Finding the thickness of a film with (100) faces that gives Al4GaP5 (I-4) a set electron affinity

Task: find the thickness of a film with (100) faces at which the electron affinity of Al4GaP5 (I-4) reaches 4.653 eV within 0.020 eV, using PBE calculations in GPAW. Before these calculations, the structures were relaxed using PBEsol. Runs can be made at 4.3, 8.6, 13 and 17.3 Å only.

Start at 4.3 Å, which gives 5.045 eV. With the extreme setting the value is too high, which leaves settings on one side only. 8.6 Å comes next and gives 4.849 eV. Right direction, not far enough, so 13 Å is next: 4.699 eV. Going on in the same direction, the run at 17.3 Å gives 4.658 eV. This matches 4.653 eV within the tolerance. The search ends after four runs.

In order, the runs were as follows.

| thickness (Å) | electron affinity (eV) |
|---|---|
| 4.3 | 5.045 |
| 8.6 | 4.849 |
| 13 | 4.699 |
| 17.3 | 4.658 |